Among 12 crystals of space group Amm2 that contain phosphorus, a crystal with a maximum zone-centre phonon frequency without LO shift of 668.1 cm⁻¹ within 10.0 cm⁻¹ is sought. The candidates are calculated one after another with r2SCAN in the unnamed plane-wave code. Each candidate's mean atomic mass, already known, is given in the table below.

| candidate | mean atomic mass (u) |
|---|---|
| Al4AsP3 | 34.5 |
| AlGa3P4 | 45.0 |
| AlInB2P4 | 35.9 |
| Al2In2SbP3 | 62.3 |
| Al2In2AsP3 | 56.4 |
| GePN3 | 29.1 |
| AlGa2InP4 | 50.6 |
| Al4As3P | 45.5 |
| Al2In2BiP3 | 73.2 |
| Al2Ga2SbP3 | 51.0 |
| Ga4SbAsP2 | 67.2 |
| Ga4AsP3 | 55.8 |

In earlier results for crystals of space group Amm2 that contain phosphorus, crystals with a higher mean atomic mass were mostly found to have a lower maximum zone-centre phonon frequency without LO shift, and this was taken into account in choosing the next candidate. The first crystal examined is Al2In2SbP3, and its maximum zone-centre phonon frequency without LO shift is 412.8 cm⁻¹. This result is too low, so a crystal with a lower mean atomic mass is taken next: Al4As3P, with a mean atomic mass of 45.5 u. It gives 404.6 cm⁻¹. The rule of thumb is not borne out by Al4As3P, whose result lies further from the target. Factors other than the mean atomic mass are evidently involved, and further candidates are calculated. To raise the result, a crystal with a lower mean atomic mass is selected: GePN3 (29.1 u). Its calculation yields 1117.5 cm⁻¹. A straight-line estimate through the latest two results gives a mean atomic mass of about 39.4 u. Of the candidates not yet calculated, AlInB2P4 lies nearest, at 35.9 u, and yields 664.5 cm⁻¹. This crystal is therefore the one that was sought, and the search was concluded after four runs.